We had 12 crystals of two elements and wanted one with a minimum direct gap of 1.8 eV, give or take 0.1 eV. Each candidate took its own r2SCAN+rVV10 calculation in VASP, one after the other. We did not relax the structures in these runs. That had been done beforehand with PBEsol.

This was the mean atomic mass we already knew for each candidate:

| candidate | structure | mean atomic mass (u) |
|---|---|---|
| Nb2O5 | P2/m | 37.97 |
| KO | P-62m | 27.55 |
| Cr2O3 | R-3c | 30.40 |
| MoSi2 | P6_222 | 50.71 |
| BaSe3 | P-42_1m | 93.56 |
| Rb2Se | antifluorite | 83.30 |
| ZnS | P6_3mc | 48.72 |
| GaP | wurtzite | 50.35 |
| AlN | wurtzite | 20.49 |
| ZnSe | wurtzite | 72.18 |
| Bi2O3 | P-42_1c | 93.19 |
| Al2O3 | R-3 | 20.39 |

We relied on a trend from earlier results for crystals of two elements: a higher mean atomic mass mostly came with a smaller minimum direct gap.

1. First up was Nb2O5. Its minimum direct gap was 2.9 eV.
2. That was too high, so the next crystal had a higher mean atomic mass. It was MoSi2, with 50.71 u, and it gave 0.7 eV.
3. Going by a straight line through the two latest results, we wanted a mean atomic mass near 44.34 u. That pointed to ZnS, with 48.72 u, which gave 2.8 eV.
4. With the result above the target, we chose GaP, which had a higher mean atomic mass at 50.35 u, and got 1.7 eV.

So this was the crystal we had been looking for.